We want to find, among 13 crystals of space group P4/mmm, one with a density of 6.309 g/cm³, give or take 0.300 g/cm³. Candidates are calculated one after another with PBE in VASP.

For every candidate, the mean atomic mass is known in advance and is listed below.

| candidate | mean atomic mass (u) |
|---|---|
| As3F | 60.9 |
| LiAl4O | 21.8 |
| Ti2Al | 40.9 |
| SmZn3I2 | 100.0 |
| WSiGe4 | 83.7 |
| Mg4Br | 35.4 |
| MgZnO4 | 25.6 |
| LuScN2 | 62.0 |
| TlPdN | 108.3 |
| Si2I | 61.0 |
| LiBH4 | 3.6 |
| SiB4C | 13.9 |
| Al2Cl | 29.8 |

The choice is guided by earlier results for crystals of space group P4/mmm, in which candidates with a higher mean atomic mass mostly have a higher density. For Ti2Al, the first candidate, the calculated density is 3.908 g/cm³. This is below the target, so we move to a crystal with a higher mean atomic mass, namely LuScN2 (62.0 u), which gives 8.715 g/cm³. The linear estimate from the last two results is a mean atomic mass of about 51.4 u. The closest remaining candidate is As3F, at 60.9 u, which gives 6.111 g/cm³. This is the crystal in question, found after three runs.